Goal: find the biaxial strain in the (100) plane that gives ZnCoPdPt (Pmm2) a Fermi velocity of 2.48 ×10⁵ m/s, to within 0.01 ×10⁵ m/s. Each run is a PBEsol calculation in VASP 6.6.1. The structures were relaxed beforehand with PBE. The search is limited to -2, -1, 0, +1 and +2 %. Runs at other settings are not possible.

Starting at 0 % yields 2.52 ×10⁵ m/s. That is too high. We need a second point to see the trend and choose +2 %. The result is 2.57 ×10⁵ m/s. From the last two runs, a straight line hits the target at roughly -1.6 %. At -2 %, the closest setting, the result is 2.44 ×10⁵ m/s. A straight line through the last two runs reaches the target near -0.8 %. The closest available setting is -1 %, which gives 2.48 ×10⁵ m/s. This lies within the tolerance of the target. The search took four runs.